The question is which shear strain between [001] and [110] gives Ir (fcc) a mean nearest-neighbour distance of 2.6987 Å, within a tolerance of 0.0040 Å. Each step is a calculation with PBEsol, carried out in VASP. Runs are available at 0, +2.25, +4.5 and +6.75 % and at no other settings.

A first calculation at 0 % yields 2.7105 Å. The search began at the edge of the range, where the result turned out too high. That narrowed the options to settings on one side only, and the following run, with +4.5 %, gives 2.6676 Å.

A linear estimate from the last two runs points to roughly +1.2 %, so the next run uses the nearest available setting, +2.25 %, and yields 2.6890 Å. Settings 0 % and +2.25 % sit next to each other in the available range, and the target of 2.6987 Å falls between their results. Neither is close enough to count, however. The best that can be offered is +2.25 %, which gives 2.6890 Å, together with a linear estimate of about +1.2 % for where the target would be reached.